The aim is to find the biaxial strain in its plane that brings the minimum direct gap of GeSnSe2 (single layer) to 1.839 eV, within 0.010 eV. We answer this with HSE06 in VASP 6.6.1. Before computing these values, we optimize the structures with rev-vdW-DF2. The available settings are limited to 0, +1.5, +3 and +4.5 %.

Our starting point is 0 %, with a result of 1.652 eV.
Since the first run starts from the edge of the range and gives too low a value, the search can only move one way. The run with +3 % follows and gives 1.842 eV.
This lies within the tolerance of the target, and the search ends here.